Calculations with PET-OMat-S in UPET 0.3.1 are used to find out at which biaxial strain in the (010) plane the strain normal to the plane of Si3Ge3N8 (Pm) equals 0.5 %, within 0.1 %. Only the following settings are available for runs: -2, -1, +1 and +2 %.

We begin at +1 % and obtain -0.4 %. Our current result is too low. We know that a crystal that is stretched in a plane usually gets thinner across it, and this tells us to move to -2 %. There the value is 0.9 %.

If the value changes linearly, the target lies at about -1.1 %. So we take -1 %, the nearest setting, and find 0.5 %. The value falls within the tolerance, so no further runs are needed. In all, the search took three runs.